Screening phosphorus-doped crystals by substitution energy

This search asks which of 11 phosphorus-doped crystals has a substitution energy of 1.0 eV to within 0.2 eV. Candidates are calculated one by one with SevenNet-0, using SevenNet. Here are the changes in volume per atom of the candidates, from calculations done before.

```
candidate  crystal structure                     defect  change in volume (%)
SnSiO4                  Cmmm  P-doped, cell of 24 atoms                  13.1
ZrN                rock salt  P-doped, cell of 32 atoms                   3.0
WMoC                   I-4m2  P-doped, cell of 30 atoms                   1.6
ZrSn3S8                 R-3m  P-doped, cell of 24 atoms                  −0.4
Ge                  P6_3/mmc  P-doped, cell of 32 atoms                  −0.7
Nb3CN2                 P-6m2  P-doped, cell of 24 atoms                   3.8
Si4GeC3                 Pmm2  P-doped, cell of 32 atoms                   3.4
Si7Ge                    R3m  P-doped, cell of 32 atoms                  −0.7
TiO2                I4_1/amd  P-doped, cell of 30 atoms                   3.4
Ba2I2O                  Ibam  P-doped, cell of 50 atoms                   2.1
Ba2HfTaO6             P4/mmm  P-doped, cell of 30 atoms                   5.8
```

Earlier results for phosphorus-doped crystals show that those with a larger change in volume per atom mostly have a higher substitution energy. This guides the choice of candidates. The search begins with P-doped SnSiO4. Its calculated substitution energy is 5.7 eV. Since the value is too high, we move to P-doped Ba2HfTaO6, which has a smaller change in volume per atom (5.8 %). The result is 5.6 eV. The result is above the target. Next is P-doped Ge, with a smaller change in volume per atom of −0.7 %, which gives 0.0 eV. From the last two results, a linear estimate suggests a change in volume per atom of about 0.5 %. We take P-doped ZrSn3S8, the nearest remaining crystal at −0.4 %, and get 1.1 eV. This crystal meets the target of 1.0 eV, so the search stops after four runs.